I tried to determine the share of Cd replaced by Li at which CdAg (CsCl type) reaches a lattice parameter c of 5.74 Å, allowing a deviation of 0.02 Å. All runs were done with PBEsol in GPAW. I could only run the calculations at 0, 33.3, 66.7 and 100 %.

I started at 66.7 % and got 5.53 Å. The first result was too low. To see which direction would bring it up, I also calculated at 100 % and got 5.41 Å. Using the last two runs for a linear estimate, I expected the target at roughly 8 %. At 0 %, the closest setting I had, the result was 5.74 Å. That is close enough to the target of 5.74 Å, and the search ended after three runs.